At which strain along [010] under uniaxial stress does the mean nearest-neighbour distance of TiTaAl2 (C2/m) reach 2.8093 Å, within 0.0007 Å? We answer this with r2SCAN calculations in the unnamed code. The available runs cover -1.5, -0.75, 0, +0.75 and +1.5 % and no other settings.

We start at +1.5 % and obtain 2.8163 Å.

The value so far is too high. Since stretching a crystal usually moves its atoms apart, the next run moves to 0 %. It gives 2.8097 Å. The result is close enough to 2.8093 Å, and no further runs are needed.